The task is to tune the pressure for TaSi (P6_3/mmc) until its lattice parameter c is 4.8984 Å, give or take 0.0020 Å. Each run is an LDA calculation in VASP. Only 0, 1.5, 3 and 4.5 GPa can be used as settings.

The first run is at 0 GPa. It gives 4.9264 Å. We try 3 GPa next, because the value is too high and pressure usually shortens the lattice parameters. The run gives 4.8983 Å. The result lies within the tolerance, so the search is over. An exact value of 4.8984 Å would need about 2.99 GPa, by interpolation between the runs.